Using PBEsol in VASP, the pressure is varied until the volume per atom of InTlPN (R3m) lies within 0.07 Å³ of 19.55 Å³. Only the settings 0, 1.5, 3 and 6 GPa were available for the runs.

At 1.5 GPa, the first run yields 20.50 Å³.
It is known that pressure lowers the volume per atom. With the current value too high, this points to 3 GPa, and the result there is 20.16 Å³.
The last two runs, joined by a straight line, point to about 5.7 GPa. The run is made at 6 GPa, the nearest available setting, with a result of 19.56 Å³.
Here the target of 19.55 Å³ is met within the tolerance, after three runs in total.

All runs described above are listed below in the order in which they were made.

```
pressure (GPa)  volume per atom (Å³)
1.5                            20.50
3                              20.16
6                              19.56
```